I look among 12 crystals that contain magnesium for one with a Young's modulus of 44.3 GPa, within 5.0 GPa. Each candidate is calculated separately with PBE in the unnamed plane-wave code.

From earlier calculations I already know the volume per atom of every candidate:

```json
[
  {"candidate": "La4Mg3Zn", "structure": "Im-3m", "volume per atom (Å³)": 29.950},
  {"candidate": "Sr3MgNb2O9", "structure": "P-3m1", "volume per atom (Å³)": 13.160},
  {"candidate": "CaMgNb2P4", "structure": "P4/mmm", "volume per atom (Å³)": 18.010},
  {"candidate": "Mg6Si2B", "structure": "P-62m", "volume per atom (Å³)": 17.823},
  {"candidate": "Mg2Cd4TeS5", "structure": "P3m1", "volume per atom (Å³)": 26.680},
  {"candidate": "MgZn3Sn2O8", "structure": "R-3m", "volume per atom (Å³)": 11.907},
  {"candidate": "Mg3ZnIn2", "structure": "P-62m", "volume per atom (Å³)": 22.491},
  {"candidate": "MgZn3Cd2Se3S3", "structure": "P31m", "volume per atom (Å³)": 24.241},
  {"candidate": "MgPb2Te2Se", "structure": "P-3m1", "volume per atom (Å³)": 30.663},
  {"candidate": "MgHgS2", "structure": "P4/mmm", "volume per atom (Å³)": 20.019},
  {"candidate": "MgZn2O3", "structure": "P3m1", "volume per atom (Å³)": 12.282},
  {"candidate": "MgSi2SnO7", "structure": "C2", "volume per atom (Å³)": 11.619}
]
```

Among crystals that contain magnesium, earlier results show that a larger volume per atom mostly comes with a lower Young's modulus. So I use the volume per atom to decide which candidate to try.

I begin the search with MgZn2O3 and obtain 115.3 GPa. The result is above the target. I therefore choose MgHgS2, with a larger volume per atom of 20.019 Å³, and get 72.8 GPa. From a linear estimate through the last two results, I expect the target near a volume per atom of 25.207 Å³. The closest remaining candidate is MgZn3Cd2Se3S3, at 24.241 Å³. It yields 55.2 GPa. The last two results, joined by a straight line, point to a volume per atom of about 26.856 Å³. I pick Mg2Cd4TeS5, the nearest remaining candidate with 26.680 Å³, which gives 45.4 GPa. It matches the target of 44.3 GPa within the tolerance, so this is the crystal I was looking for.